BaSrTi2O6 (Amm2): setting the band gap with the strain along [100] under uniaxial stress

The question here is at which strain along [100] under uniaxial stress the band gap of BaSrTi2O6 (Amm2) reaches 1.980 eV, within 0.005 eV. We answer it with PBE calculations in VASP. The structures used here come from an earlier relaxation with PBEsol. The available settings are limited to -1, -0.5, 0, +0.5 and +1 %.

The first calculation is done at -1 %. It comes out at 2.053 eV. The first run already used a setting at one end of the range, and its result came out too high. That leaves only the settings on one side, so the next run uses -0.5 %, which gives 2.028 eV. Drawing a straight line through the last two results, we expect the target near +0.46 %. We take the closest available setting, +0.5 %, and get 1.981 eV. The result falls within the tolerance, so the search is finished after three runs.